**Worked example: the biaxial strain in the (001) plane at which AgO (P4_2/mmc) reaches a given maximum zone-centre phonon frequency without LO shift**

The task is to find the biaxial strain in the (001) plane at which AgO (P4_2/mmc) has a maximum zone-centre phonon frequency without LO shift of 495.0 cm⁻¹, within 1.0 cm⁻¹. Each trial is a PET-OMAD-S calculation in UPET. Runs are available at -1.6, -0.8, 0, +0.8 and +1.6 % only, so the answer must be sought among these settings.

The opening run is made at +1.6 %, and it returns 473.3 cm⁻¹. With the first run made at a limit of the range and its value too low, settings on only one side are left for consideration. +0.8 % is selected next. The result is 478.9 cm⁻¹.

From a linear estimate, about -1.50 % should hit the target. The closest available setting is -1.6 %, and its result is 494.5 cm⁻¹. This lies within the tolerance, so we are finished after three runs.

The runs described above are listed in the table below, in the order in which they were carried out.

```
strain (%)	max. phonon at Γ, no LO shift (cm⁻¹)
1.6	473.3
0.8	478.9
-1.6	494.5
```